We looked for a crystal among 14 point defects in crystals that contain bromine whose defect formation energy is 5.04 eV, with a tolerance of 0.20 eV. Each candidate was calculated in turn with PBEsol in Quantum ESPRESSO 7.5.

The table below lists the outward shift of the neighbours of each candidate, taken from earlier calculations.

| candidate | crystal structure | defect | mean outward shift of neighbours (Å) |
|---|---|---|---|
| CsGeIBr2 | Amm2 | I vacancy, cell of 29 atoms | -0.03 |
| Ti2SnBrN3 | P4/mmm | N vacancy (6-fold site), cell of 27 atoms | -0.04 |
| Ti2BrN2F | – | Ti vacancy (4-fold site), sheet, cell of 23 atoms | 0.09 |
| RbTiPBr2 | P-6m2 | Ti-on-P antisite, cell of 35 atoms | -0.03 |
| Ba2CuBrO2 | R-3m | Ba vacancy, cell of 23 atoms | 0.40 |
| CaBrF | P4/nmm | Br vacancy, cell of 23 atoms | 0.00 |
| K2BrCl | P4/mmm | Br vacancy, cell of 31 atoms | 0.00 |
| RbBr | rock salt | Rb vacancy, cell of 31 atoms | 0.11 |
| KBr | CsCl type | K vacancy, cell of 31 atoms | 0.11 |
| NaAgBrCl | R3m | Br-on-Ag antisite, cell of 28 atoms | 0.22 |
| Ca2BrN | R-3m | Ca vacancy, +2.25% biaxial strain in the (0001) plane, cell of 27 atoms | 0.25 |
| Pb2BrClF2 | P4mm | Pb-on-Br antisite, cell of 24 atoms | 0.00 |
| CsBrF4 | Immm | F vacancy (site 1 of 3), cell of 23 atoms | -0.13 |
| Na2BrCl | P4/mmm | Cl-on-Br antisite, cell of 32 atoms | -0.07 |

To pick candidates, we used a trend from earlier results for point defects in crystals that contain bromine. There, a larger outward shift of the neighbours mostly comes with a higher defect formation energy.

We started with the Br-on-Ag antisite in NaAgBrCl, which gives 0.89 eV. The result is too low. The Ba vacancy in Ba2CuBrO2, with an outward shift of the neighbours of 0.40 Å, is a candidate with a larger outward shift of the neighbours, and it gives 6.46 eV. This is too high, so next we tried a crystal with a smaller outward shift of the neighbours: the Ca vacancy in Ca2BrN, whose outward shift of the neighbours is 0.25 Å. It gives 5.18 eV. That is close enough, so this is the one.